Screening of crystals of space group R3m that contain selenium for a target band gap

The 9 candidates are crystals of space group R3m that contain selenium, and the aim is a band gap of 0.385 eV within 0.070 eV. Calculations use r2SCAN+rVV10 in VASP 6.6.1, one candidate per run. Relaxation of the structures was done earlier, with r2SCAN, a different method.

Known in advance for all candidates is the mean atomic mass, given in the following table.

```
candidate,mean atomic mass (u)
CdCuSe2,83.5
CdPbTeSe,131.5
GeSnSeS,75.6
MgZnSe2,61.9
TaCu3SeS3,68.3
Zn3Cd2SeS4,62.8
MgHgSe2,95.7
MgCdSe2,73.7
GeSnTeSe,99.5
```

Previous results for crystals of space group R3m that contain selenium indicate that a higher mean atomic mass mostly comes with a smaller band gap. Candidates were chosen with this in mind.

First candidate: MgCdSe2. Result: 1.799 eV.

The result is too high, so a crystal with a higher mean atomic mass is taken next: GeSnTeSe, with 99.5 u. It gives 0.509 eV.

The value lies above the target. A higher mean atomic mass is therefore sought, and CdPbTeSe, at 131.5 u, gives 0.343 eV.

The crystal sought has been found.